Calculations with PBE, run in CP2K 2026.2, are used to find the pressure at which CuPt (P4/mmm) has a mean nearest-neighbour distance of 2.6662 Å to within 0.0030 Å. No settings other than 0, 3, 6, 9 and 12 GPa are available for calculation.

Starting at 0 GPa gives 2.6811 Å.

Current value: too high. As pressure usually brings the atoms closer together, the search turns to 6 GPa, which returns 2.6519 Å.

A linear estimate from the last two runs puts the target near 3.1 GPa. The closest setting available, 3 GPa, gives 2.6660 Å.

This is within the tolerance, so the search ends.